The question addressed was which of 9 crystals that contain antimony attains a density of states near the Fermi level of 0.31 states/eV per atom, within 0.01 states/eV per atom. The density of states near the Fermi level was calculated successively for single candidates, using PBE+D3 with VASP 6.6.1. For all candidates, the mean atomic mass was known beforehand. The values are given below.

\begin{tabular}{lrr}
\hline
candidate & structure & mean atomic mass (u) \\
\hline
NaSb & P4/mmm & 72.4 \\
LaSb & rock salt & 130.3 \\
SbO2 & rutile & 51.3 \\
SbO2 & I4\_1/amd & 51.3 \\
SbO2 & fluorite & 51.3 \\
Ga3SbAsP & P3m1 & 72.8 \\
Cu6SnSb & Pmm2 & 77.7 \\
Ga2SbN & P3m1 & 68.8 \\
AlIn2SbN2 & Imm2 & 67.7 \\
\hline
\end{tabular}

Since, for crystals that contain antimony, a higher mean atomic mass has mostly been accompanied by a lower density of states near the Fermi level in earlier results, candidates are chosen with this in view. For LaSb, calculated first, the result was 0.14 states/eV per atom. A result below the target was obtained, so Cu6SnSb was selected, having a lower mean atomic mass of 77.7 u. The calculation gave 0.21 states/eV per atom. Since the last result was too low, a candidate with a lower mean atomic mass was taken. For AlIn2SbN2 (67.7 u), 0.24 states/eV per atom was obtained. The value falls short of the target. Accordingly, SbO2 (rutile), whose mean atomic mass is lower at 51.3 u, was calculated next and yielded 0.32 states/eV per atom. The target of 0.31 states/eV per atom is thus met within the tolerance, and the search is concluded after four runs.